The task is to find which of 15 crystals that contain gallium has a formation energy of -1.643 eV/atom, within 0.100 eV/atom. The formation energy is calculated with LDA in VASP, one candidate at a time. Previous calculations provide the mean nearest-neighbour distance for all candidates. They are shown in the table that follows.

| candidate | mean nearest-neighbour distance (Å) |
|---|---|
| Ga2Ge2Se5 (P-3m1) | 2.6058 |
| Y6AlGaN8 (C2/m) | 2.2980 |
| GaAlAs2 (R-3m) | 2.6176 |
| TaGaO4 (P3_121) | 1.8164 |
| La2AlGaO6 (R-3) | 1.9992 |
| Al2Ga2InP5 (Imm2) | 2.3673 |
| Ga4AsP3 (Amm2) | 2.3466 |
| GaSb (zinc blende) | 2.6224 |
| GaIn3SbP3 (R3m) | 2.4708 |
| AlGaIn2SbAs3 (Pm) | 2.5153 |
| AlGa3PN3 (P3m1) | 1.9658 |
| Ga3In2Sb2As3 (R3m) | 2.5456 |
| AlGaO3 (cubic perovskite) | 1.9514 |
| Al2Ga4Sb3P3 (Pmm2) | 2.4439 |
| YGaPt (P-62m) | 2.7287 |

In earlier results for crystals that contain gallium, the crystals whose mean nearest-neighbour distance is larger mostly have a formation energy that is higher. This trend guides the choice.

Starting with TaGaO4, we find a formation energy of -2.588 eV/atom.

This is too low, so the next candidate should have a larger mean nearest-neighbour distance: La2AlGaO6, with a mean nearest-neighbour distance of 1.9992 Å. It gives -3.445 eV/atom.

With La2AlGaO6 the value moved the wrong way. The mean nearest-neighbour distance guides the search, but it does not decide everything, and we carry on. Since the value is too low, the next candidate is AlGaIn2SbAs3, with a larger mean nearest-neighbour distance of 2.5153 Å. Its result is -0.214 eV/atom.

A straight line through the last two points meets the target at a mean nearest-neighbour distance of about 2.2870 Å. The nearest candidate left, Y6AlGaN8 with 2.2980 Å, gives -1.712 eV/atom.

This crystal is therefore the one we were looking for.